### A target maximum zone-centre phonon frequency without LO shift among crystals of two elements

The goal is a maximum zone-centre phonon frequency without LO shift of 244.3 cm⁻¹, with a tolerance of 10.0 cm⁻¹, among 11 crystals of two elements. We work through them one by one with WC calculations in SIESTA. The table below lists the bulk modulus for every candidate, taken from earlier calculations.

| candidate | bulk modulus (GPa) |
|---|---|
| Fe3Au (Cu3Au type) | 189 |
| HfO2 (P4_2/mnm) | 232 |
| NiAu3 (Cu3Au type) | 196 |
| TiIn (P4/mmm) | 107 |
| Ti3Cu (Pm-3n) | 133 |
| TaC (rock salt) | 348 |
| ZrN (rock salt) | 266 |
| Ag3Sn (Cu3Au type) | 102 |
| NaGe2 (CdI2 type) | 32 |
| Si3Bi4 (P-43m) | 42 |
| Zn3Au (P-6m2) | 125 |

The choice is guided by earlier results for crystals of two elements, in which a higher bulk modulus mostly came with a higher maximum zone-centre phonon frequency without LO shift.

The first candidate is Si3Bi4, which gives 327.5 cm⁻¹. We're over the target, so the next candidate should have a lower bulk modulus. NaGe2 has 32 GPa, and it comes out at 240.7 cm⁻¹. So this crystal is the match, and the search ends after two runs.